Task: among 11 films with (11-20) faces, locate one whose surface energy lies within 0.08 J/m² of 0.39 J/m². Each candidate gets its own PET-OMAD-S calculation in UPET. For each candidate, the mean nearest-neighbour distance is already known from earlier calculations. The table collects these values.

```
candidate,crystal structure,film,mean nearest-neighbour distance (Å)
MgZnO2(11-20),R3m,6.5 Å,1.9025
Al2GaSb3(11-20),P3m1,8.8 Å,2.6487
In5As3N2(11-20),R3m,5.9 Å,2.3220
SiC(11-20),R-3m,7.7 Å,1.6778
AlGaO3(11-20),R-3,9.8 Å,1.8554
BiP(11-20),R3m,6.1 Å,2.6068
KYS2(11-20),R-3m,8.1 Å,2.7334
HfTaC2(11-20),R-3m,8.0 Å,2.1516
WN(11-20),WC type,7.1 Å,2.1153
InSb(11-20),wurtzite,4.7 Å,2.7821
Li5Mg(11-20),P-6m2,7.7 Å,2.9709
```

The choice follows a trend from earlier results: in films with (11-20) faces, the mean nearest-neighbour distance and surface energy mostly move in opposite directions, so a larger mean nearest-neighbour distance points to a lower surface energy.

We start with BiP(11-20) and get 0.75 J/m².

Too high. We pick InSb(11-20) with a larger mean nearest-neighbour distance of 2.7821 Å and obtain 0.36 J/m².

InSb(11-20) meets the target with 0.36 J/m². The search ends after two runs.